Selecting from crystals that contain carbon by effective electron mass

Calculations with PBE in Quantum ESPRESSO 7.5, done for one candidate at a time, are used to find which of 15 crystals that contain carbon has an effective electron mass of 0.61 mₑ, within 0.02 mₑ.

From earlier calculations, the band gap of every candidate is already known, as listed below.

| candidate | band gap (eV) |
|---|---|
| HfSi7C8 (P3m1) | 1.010 |
| Si9SnC2 (P3) | 0.631 |
| Li4SiCO6 (C2) | 3.734 |
| HfC (zinc blende) | 0.302 |
| LiCNO (R3m) | 4.821 |
| SiGeC14 (Imm2) | 1.555 |
| Si3CO8 (P3) | 5.627 |
| Si4SnC5 (I-4m2) | 1.147 |
| Na2CO3 (C2/m) | 3.839 |
| SnC7 (P-43m) | 1.427 |
| Ag2CO3 (C2/c) | 1.477 |
| Si3CO8 (C2) | 5.848 |
| SiSnC2 (P3m1) | 1.055 |
| SnC2O6 (C222) | 2.166 |
| Si3SnC4 (Amm2) | 0.878 |

Earlier results for crystals that contain carbon show that those with a larger band gap mostly also have a larger effective electron mass. This guides the choice of candidates.

Starting with Si4SnC5, the calculation gives 0.30 mₑ. Too low. Moving to a larger band gap, the next choice is LiCNO (4.821 eV), which yields 0.70 mₑ. According to a straight line through the last two results, the target corresponds to a band gap near 3.994 eV. Na2CO3, whose band gap of 3.839 eV is closest among those left, yields 0.61 mₑ. Since the result falls within the tolerance of the target, this crystal is the answer and the search ends.